We seek, among 12 crystals that contain titanium, a crystal whose transverse speed of sound is 5.69 km/s to within 0.10 km/s. Each candidate is calculated in turn using PET-OMat-S in UPET 0.3.1.

The mean atomic mass is already known for each candidate:

```
candidate	structure	mean atomic mass (u)
TiCrWN3	P3m1	54.3
TiAl2CoCu2	Amm2	48.0
TiNbPC	R3m	45.9
ZrTi2NbN4	P4/mmm	42.0
TiNbN2	P-6m2	42.2
HfTi6C7	R-3m	39.3
Ti5CN4	C2/m	30.7
TiGa2Ag	Heusler	73.8
Hf5TiCr2N8	I4/mmm	72.3
TiTaSi2	Pmmm	71.2
PbTiO3	cubic perovskite	60.6
Ti3Au	Cu3Au type	85.1
```

The choice is guided by a trend seen in earlier results for crystals that contain titanium: a higher mean atomic mass mostly comes with a lower transverse speed of sound.

1. The first run concerns TiAl2CoCu2 and gives 2.33 km/s.
2. The result is below target, so a lower mean atomic mass is called for. Ti5CN4 has 30.7 u and comes out at 5.68 km/s.

The condition is satisfied, and the search is complete after two runs.